The aim is to find the pressure at which the minimum direct gap of MgO (P6_3/mmc) reaches 6.28 eV, to within 0.03 eV. The minimum direct gap is calculated with G0W0@PBE in VASP. Each structure had first been relaxed with PBEsol. Calculations are available only at the following settings: 0, 4, 8, 12 and 16 GPa.

A first calculation at 0 GPa gives 5.80 eV. The search proceeds to 4 GPa and obtains 5.98 eV. This follows from the first run, made at the edge of the range, having returned too low a value, which left only one side to explore. The last two runs, joined by a straight line, point to about 10.7 GPa. The nearest setting that can be used is 12 GPa, giving 6.29 eV. That is close enough to 6.28 eV, and no further runs are made. In total three runs were needed.